Selecting a crystal from crystals that contain fluorine by its band gap

To find the crystal among 10 crystals that contain fluorine whose band gap is 8.904 eV, within 0.300 eV, the candidates were calculated one by one with GPAW 26.7.0 at the GLLB-SC level. For the structures, I used geometries that had been relaxed earlier with r2SCAN+D3(BJ). The table below lists the known mean atomic mass of all the candidates.

| candidate | mean atomic mass (u) |
|---|---|
| PF5 (P6_3/mmc) | 20.99 |
| C5F4 (P2_1/c) | 15.12 |
| SnH4N2F2 (C2/m) | 20.97 |
| SnF4 (I4/mmm) | 38.94 |
| HgF (I4/mmm) | 109.79 |
| MgAu2F12 (P-4m2) | 43.08 |
| SnBr2F2 (Cmmm) | 63.30 |
| ScH4NF4 (I4/mcm) | 13.90 |
| AsF5 (P6_3/mmc) | 28.32 |
| ZrF4 (Ccce) | 33.44 |

Previous results for crystals that contain fluorine reveal a tendency for a higher mean atomic mass to accompany a smaller band gap, and the candidates were chosen with this in mind. The first candidate is PF5, whose band gap comes out as 12.777 eV. This is too high, so the next candidate should have a higher mean atomic mass: MgAu2F12, with a mean atomic mass of 43.08 u, which gives 2.858 eV. Drawing a straight line through the last two results, the target would be reached at a mean atomic mass of about 29.62 u, so the nearest remaining candidate, AsF5 (28.32 u), was calculated next and gives 8.720 eV. Since this result lies within the tolerance, this crystal is the one being looked for, and the search was complete after three runs.